Calculations with PET-OMat-S in UPET are used to identify the share of As replaced by Si that brings the lattice parameter a of W2As3 (C2/m) to 13.4056 Å, within 0.0060 Å. Calculations can be performed only at the following settings: 0, 5.56, 8.33 and 16.67 %.

An initial calculation at 0 % yields 13.4168 Å. A result above the target at the outermost setting leaves only one direction open for the search. The calculation proceeds to 8.33 %, which gives 13.3675 Å. The target is enclosed by the values obtained at 0 % and 8.33 %. A run at 5.56 %, situated between the two, produces 13.3872 Å. The target of 13.4056 Å is bracketed by the results for 0 % and 5.56 %, which are neighbours among the available settings, and neither is within the tolerance. The setting 0 % comes nearest, with 13.4168 Å, and a straight-line interpolation suggests that the target corresponds to about 2.1 %.

All of the runs are collected below, in the sequence in which they were made.

| share replaced (%) | a (Å) |
|---|---|
| 0 | 13.4168 |
| 8.33 | 13.3675 |
| 5.56 | 13.3872 |